### Finding the share of Cd replaced by Mg for a set band gap in Cd6Te5Se (P31m)

This entry finds the share of Cd replaced by Mg at which the band gap of Cd6Te5Se (P31m) reaches 2.006 eV, within 0.090 eV. Calculations with PBE in GPAW 26.7.0 supply each value. Only the settings 0, 16.7, 50, 83.3 and 100 % are available for this search.

The initial setting is 100 %, and the result is 2.272 eV. The first result, from a setting at the end of the range, lies above the target. The remaining settings all lie on one side, and the search picks 83.3 % from them. This run returns 1.982 eV. This result is close enough to 2.006 eV, and the search ends after two runs.